Which of 12 crystals of three elements has a minimum direct gap of 4.797 eV, within 0.200 eV? I calculated the minimum direct gap with HSE06 in the unnamed plane-wave code, one candidate at a time. The atomic positions and cells had been relaxed with r2SCAN before I ran these calculations. I started from the known mean atomic mass of each candidate:

```
candidate	mean atomic mass (u)
Lu2GeTe (I-42d)	138
AlInP2 (R3m)	51
YGa2N3 (P2_1/m)	45
CuSi2P3 (Imm2)	35
Cd3HgS4 (P3m1)	83
SrMoO4 (I4_1/a)	41
Mg5ZnO6 (Amm2)	24
MgCd5S6 (Cm)	65
Cd3HgTe4 (P3m1)	131
BaSnO3 (cubic perovskite)	61
CuScO2 (R-3m)	35
Zr3TiO8 (I4/mmm)	37
```

Among crystals of three elements, earlier results suggest that a higher mean atomic mass mostly goes with a smaller minimum direct gap. That gave me a way to choose.

The search opens with AlInP2, whose minimum direct gap turns out to be 2.270 eV. Falling short of the target, I turned to a crystal with a lower mean atomic mass, Mg5ZnO6 at 24 u. It gives 4.683 eV. This is the crystal I was looking for, and the search ends after two runs.